A band gap of 1.13 eV, with a tolerance of 0.06 eV, is to be found among 12 crystals of space group I-4. Each candidate is calculated separately with r2SCAN in VASP 6.6.1.

Earlier calculations provide mean nearest-neighbour distance for all candidates, as summarised below.

```
candidate    mean nearest-neighbour distance (Å)
ZnCuAgSnTe4                               2.6351
CdCuAgSiTe4                               2.6197
ZnCdPb2As4                                2.5594
SiGePb2O8                                 1.8033
VBO4                                      1.5030
ZnAu2GeTe4                                2.6692
V4Ge5Sn                                   2.4285
GaInCdSiAs4                               2.4472
HfZnCu2S4                                 2.3248
GaInAg2S4                                 2.3792
Cu2HgSiTe4                                2.5981
Si4Ge5Sn                                  2.4228
```

Earlier results for crystals of space group I-4 indicate that those with a larger mean nearest-neighbour distance mostly have a smaller band gap, and the choice was guided by this. The first candidate is Cu2HgSiTe4, for which a band gap of 0.49 eV is obtained. To bring the result up, GaInAg2S4 was tried, having a smaller mean nearest-neighbour distance of 2.3792 Å. It gives 1.15 eV. With the target of 1.13 eV matched within tolerance, the search ends at this crystal after two runs.